Target mean nearest-neighbour distance for HfTiO4 (P2_1/c): search over shear strain between [001] and [010]

At which shear strain between [001] and [010] does the mean nearest-neighbour distance of HfTiO4 (P2_1/c) reach 1.9672 Å, within 0.0004 Å? Calculations with WC in SIESTA answer this. Only the settings 0, +2.25, +4.5 and +6.75 % are available for runs.

Starting at +4.5 %, the result is 1.9649 Å. The value is too low. With only one run the direction is unknown, so the next run probes +6.75 % and gives 1.9608 Å. The linear estimate from the last two runs is about +3.2 %. The next run uses the nearest available setting, +2.25 %, and gives 1.9672 Å. That is close enough to 1.9672 Å, and no further runs are made.